A target density among crystals of space group Cmmm

To find a crystal with a density of 4.0 g/cm³, within 0.2 g/cm³, among 12 crystals of space group Cmmm, we calculate the density of the candidates one by one, with SevenNet-0 in SevenNet.

The table below lists the known mean atomic mass of each candidate.

\begin{tabular}{lr}
\hline
candidate & mean atomic mass (u) \\
\hline
NbSbS4 & 57.15 \\
Cr3MoO8 & 31.66 \\
La2Al3BiO9 & 47.45 \\
Nb2CuRu & 87.61 \\
BaSrO4 & 48.16 \\
Ge3SnTe4 & 105.88 \\
La2LuAl3O9 & 45.18 \\
RhIrO4 & 59.85 \\
VBO4 & 20.96 \\
WMoSi4 & 65.36 \\
Hf3NbO8 & 63.03 \\
Fe7CoPt8 & 125.66 \\
\hline
\end{tabular}

In earlier results for crystals of space group Cmmm, the mean atomic mass and the density mostly rise together: a higher mean atomic mass tends to come with a higher density. This informs which candidate we take.

The first candidate is WMoSi4, and its density comes out as 7.9 g/cm³.

We are above the target, so we move to a lower mean atomic mass and take Cr3MoO8 (31.66 u). The result is 4.9 g/cm³.

Treating the last two results as lying on a straight line, we expect the target near a mean atomic mass of 21.55 u. We take VBO4, whose mean atomic mass of 20.96 u is closest, and get 4.1 g/cm³.

That matches the target of 4.0 g/cm³, so this crystal is the one sought.